**Searching crystals of space group Pmm2 for a chosen volume per atom**

Which of 14 crystals of space group Pmm2 has a volume per atom of 15.12 Å³, within 1.00 Å³? The volume per atom is calculated with LAK in VASP, one candidate at a time. The candidates and their known mean atomic masses are as follows.

| candidate | mean atomic mass (u) |
|---|---|
| BaZr2PbO6 | 62 |
| GaIn3As2P2 | 78 |
| Mg2TiSnO6 | 31 |
| SrPbPBr | 101 |
| NiRu3 | 90 |
| Ca3SbAs | 63 |
| Zr2HfTaSi4 | 82 |
| Ti3WSi4 | 55 |
| TiNbW2C4 | 70 |
| CaPbPBr | 90 |
| MgZn3Se4 | 67 |
| CdHgSeS | 106 |
| BaPbPBr | 114 |
| AlGa2InSb4 | 96 |

The search relies on a trend seen in earlier results for crystals of space group Pmm2. Those with a higher mean atomic mass mostly have a larger volume per atom.

First comes Mg2TiSnO6, with a volume per atom of 13.43 Å³. The value lies below the target, so the next candidate needs a higher mean atomic mass. Ti3WSi4, with 55 u, gives 14.95 Å³. That matches the target of 15.12 Å³, so this is the crystal sought. The search stops here.